The search covers 11 crystals of space group R-3m that contain ruthenium. Target: a maximum atomic spin moment of 2.06 μB, tolerance 0.07 μB. Each candidate is calculated separately with PBE in VASP.

Known mean nearest-neighbour distances of the candidates, from earlier calculations, are as follows.

<table>
<tr><th>candidate</th><th>mean nearest-neighbour distance (Å)</th></tr>
<tr><td>CoRu4</td><td>2.6276</td></tr>
<tr><td>Al4CoNi2Ru</td><td>2.4948</td></tr>
<tr><td>AlInCo4Ru2</td><td>2.4987</td></tr>
<tr><td>FeNi4Ru3</td><td>2.5869</td></tr>
<tr><td>NaRuO2</td><td>2.1700</td></tr>
<tr><td>Al2Cu3Ru3</td><td>2.5743</td></tr>
<tr><td>Fe3Ru3S8</td><td>2.2287</td></tr>
<tr><td>FeRu</td><td>2.6053</td></tr>
<tr><td>Li4Co3RuO8</td><td>1.9979</td></tr>
<tr><td>Ni3Ru</td><td>2.5156</td></tr>
<tr><td>TaNbMn2Ru4</td><td>2.6810</td></tr>
</table>

Within crystals of space group R-3m that contain ruthenium, earlier results link a larger mean nearest-neighbour distance to a larger maximum atomic spin moment in most cases. The selection relies on this. The search starts with Al2Cu3Ru3, which gives 1.25 μB. Since the value falls short of the target, TaNbMn2Ru4 is chosen next for its larger mean nearest-neighbour distance of 2.6810 Å. Result: 3.47 μB. From a straight line through the two latest results, the target corresponds to a mean nearest-neighbour distance of about 2.6132 Å. The next candidate is FeRu, at 2.6053 Å, with a result of 2.11 μB. This crystal meets the target of 2.06 μB within tolerance. The search ends after three runs.